This brief records a search for the pressure that brings the band gap of Ti3Bi4O12 (I4/mmm) to 2.11 eV, to within 0.01 eV, using r2SCAN as implemented in VASP. The admissible settings are limited to 0, 2.5, 5 and 7.5 GPa.

The first run, at 0 GPa, gives 2.00 eV.

An extreme setting was used for the first run, and the resulting value fell short of the target. The remaining settings all lie on one side of it. Of these, 2.5 GPa came next and gave 2.11 eV.

This meets the target within the tolerance. The search concludes after two runs.